Biaxial strain in the (0001) plane as a control on the density of GaIn3Se3S (P3m1)

We ask at which biaxial strain in the (0001) plane the density of GaIn3Se3S (P3m1) reaches 5.234 g/cm³, within 0.007 g/cm³, and answer this with PBE+D3(BJ) calculations in Quantum ESPRESSO. It should be kept in mind that the calculations were restricted to -1, -0.5, 0, +0.5 and +1 %.

The first run, at 0 %, gives 5.166 g/cm³.

The current value is too low, and the physics offers a clear guide here: stretching a crystal usually lowers its density. Following this, the search turns to -0.5 %, where the value is 5.202 g/cm³.

Fitting a straight line to the last two results gives an estimate of about -0.94 %. The nearest available choice is -1 %, where the calculation returns 5.238 g/cm³.

With the result now inside the tolerance, the search ends. It required three runs in all.